At which biaxial strain in the (0001) plane does the elastic constant C33 of NaInSe2 (R-3m) reach 52.66 GPa, within 0.60 GPa? To answer this, we ran PBEsol calculations in Quantum ESPRESSO. Keep in mind that results exist only at 0, +1.2, +2.4 and +3.6 %.

We start at 0 %, which gives 61.05 GPa.
An extreme setting was tried first. The value there is too high. Only one direction is left open. Setting +2.4 % is run next. It yields 52.62 GPa.
It is within the tolerance, so the search is done after two runs.